A Debye temperature of 179 K, within 3 K, is the target. The 9 candidates are crystals that contain tellurium, and each is calculated individually with SevenNet-0 in SevenNet.

The table below lists the mean nearest-neighbour distance for each candidate. The values come from earlier calculations.

<table>
<tr><th>candidate</th><th>structure</th><th>mean nearest-neighbour distance (Å)</th></tr>
<tr><td>CuPb3Te2Se2</td><td>Pm</td><td>2.78</td></tr>
<tr><td>Al2TeSeS</td><td>Cc</td><td>2.38</td></tr>
<tr><td>CuBiTe2</td><td>R-3m</td><td>2.93</td></tr>
<tr><td>Mg2TeS</td><td>P3m1</td><td>2.58</td></tr>
<tr><td>ZnCd2TeS2</td><td>Imm2</td><td>2.54</td></tr>
<tr><td>ScGeSbTe4</td><td>Cmme</td><td>2.96</td></tr>
<tr><td>Zn6Te5Se</td><td>C2/m</td><td>2.79</td></tr>
<tr><td>Ag2Te</td><td>Cmce</td><td>2.90</td></tr>
<tr><td>MoSn3TeS7</td><td>R3m</td><td>2.54</td></tr>
</table>

The choice of candidates rests on earlier results for crystals that contain tellurium. In these, the Debye temperature is mostly lower where the mean nearest-neighbour distance is larger. The first candidate, CuBiTe2, gives 143 K. Being below the target, this calls for a candidate with a smaller mean nearest-neighbour distance. CuPb3Te2Se2, at 2.78 Å, gives 146 K. Since the result is too low, Mg2TeS is chosen next for its smaller mean nearest-neighbour distance of 2.58 Å. It yields 251 K. The search ended after three runs without a match. The results so far and the rule that guided the search place the wanted crystal at a mean nearest-neighbour distance between 2.58 Å and 2.78 Å. None of the untried candidates has a mean nearest-neighbour distance in that interval. The closest result was that of CuPb3Te2Se2, at 146 K.